Share of Mg replaced by Be needed for a target mean nearest-neighbour distance of MgSe (zinc blende)

This search varies the share of Mg replaced by Be for MgSe (zinc blende). The target mean nearest-neighbour distance is 2.5572 Å, within 0.0200 Å. Each run is a calculation with SOGGA in VASP. Only the settings 0, 25, 50, 75 and 100 % can be computed.

First run at 50 %. Result: 2.3327 Å. This is too low. The direction is not yet known, so a second run is made at 75 %. It gives 2.2859 Å. The step made things worse. At 25 %, on the other side, the run gives 2.3736 Å.

Not far enough yet. Going further, to 0 %, gives 2.5655 Å. This is within the tolerance. The search ends. Exactly 2.5572 Å lies at about 1.1 %, interpolated between the runs.